This search goes through 10 crystals of space group P4/mmm to find one with a shear modulus of 32.18 GPa within 3.00 GPa. Candidates are calculated one by one using PET-OMat-S in UPET.

Earlier calculations give the mean nearest-neighbour distance for each of the candidates, as listed below.

| candidate | mean nearest-neighbour distance (Å) |
|---|---|
| FeRuSi4 | 2.351 |
| NiAg3 | 2.727 |
| Al5PtW2 | 2.727 |
| Zn3InSe3S | 2.693 |
| Mn6Ni2CN | 2.080 |
| SrHfBi6 | 3.376 |
| Ti2NbAl12Mo | 2.708 |
| Mn6PtOsN2 | 2.079 |
| Fe6Ni5Pt | 2.517 |
| Sc2Ga8Cu | 2.716 |

Earlier results for crystals of space group P4/mmm show that those with a larger mean nearest-neighbour distance mostly have a lower shear modulus. We use this to guide the choice.

1. The first candidate is FeRuSi4, and its shear modulus comes out as 94.73 GPa.
2. The value is above the target, so we go to a larger mean nearest-neighbour distance. NiAg3, with 2.727 Å, gives 27.06 GPa.
3. Drawing a straight line through the last two points, we expect the target near a mean nearest-neighbour distance of 2.699 Å. We pick Zn3InSe3S (2.693 Å), the nearest remaining, and get 33.15 GPa.

Its value is close enough to 32.18 GPa, which makes it the crystal we wanted. The search took three runs.